# A hunt through films with (100) faces for a target ionisation energy

Among 12 films with (100) faces, we calculate the ionisation energy of one candidate at a time with PBEsol in VASP, looking for one within 0.070 eV of 6.525 eV.

Previous calculations provide a starting point: the mean nearest-neighbour distance of each candidate, shown here.

| candidate | crystal structure | film | mean nearest-neighbour distance (Å) |
|---|---|---|---|
| Al2GaN3(100) | Cmc2_1 | 4.7 Å | 1.833 |
| SrLaGaO4(100) | I4mm | 3.8 Å | 2.103 |
| In5P3N2(100) | Imm2 | 5.8 Å | 2.277 |
| SrHf2PbO6(100) | I-42m | 11.4 Å | 2.115 |
| Zn5TeSeS3(100) | Imm2 | 3.9 Å | 2.297 |
| WO3(100) | P4/ncc | 13.2 Å | 1.807 |
| MgSiO3(100) | C2/m | 15.5 Å | 1.775 |
| ZnCd2SeS2(100) | I-4m2 | 6.1 Å | 2.419 |
| CdO(100) | P4_2/mnm | 6.1 Å | 2.095 |
| Ga2In3Sb5(100) | C2 | 15.1 Å | 2.759 |
| AgAuS(100) | Cmcm | 6.7 Å | 2.403 |
| SnSiO4(100) | Pmn2_1 | 7.4 Å | 1.825 |

Earlier results for films with (100) faces offer a useful guide: those with a larger mean nearest-neighbour distance mostly have a lower ionisation energy.

Our first calculation, for Al2GaN3(100), gives 5.483 eV. The result is below the target, so we turn to a crystal with a smaller mean nearest-neighbour distance, namely MgSiO3(100) (1.775 Å), which gives 6.549 eV. That matches the target of 6.525 eV, so this crystal is the one the search was after.